### Setting the minimum direct gap of Ba2TiSnO6 (P4/mmm) by variation of biaxial strain in the (110) plane

For Ba2TiSnO6 (P4/mmm), the biaxial strain in the (110) plane is sought at which the minimum direct gap equals 2.94 eV to within 0.02 eV. The minimum direct gap is calculated with PBEsol using VASP 6.6.1. It should be recorded that runs were possible at -3, -1.5, 0, +1.5 and +3 % and at no other settings.

A first calculation was made at +1.5 %. It gave 2.69 eV. As the value is too low and the direction is not yet known, a second point was calculated at −1.5 %. The result was 2.91 eV. The direction was correct but the step too small. Continuing to −3 % gave 2.95 eV. The result agrees with the target of 2.94 eV within the tolerance, so no further runs are needed. The search took three runs. Exactly 2.94 eV would correspond to approximately −2.62 %, by interpolation between the runs.